**The biaxial strain in the (001) plane at which GaCuSiO4 (Cc) reaches a chosen band gap**

For GaCuSiO4 (Cc), the aim was to find the biaxial strain in the (001) plane at which the band gap reaches 0.89 eV, to within 0.01 eV. The calculations were made with r2SCAN+D4 in the unnamed code. Only the settings -1, -0.5, 0, +0.5 and +1 % can be run, and no values in between.

At 0 %, the first calculation gave 0.92 eV. Since the value was too high and the direction was not yet known, I made a second run at +1 %, obtaining 0.98 eV.

On a straight line through the two latest runs, the target falls at about −0.50 %. The run at −0.5 %, the closest available, gave 0.89 eV. With this result the target is met within the tolerance, after three runs.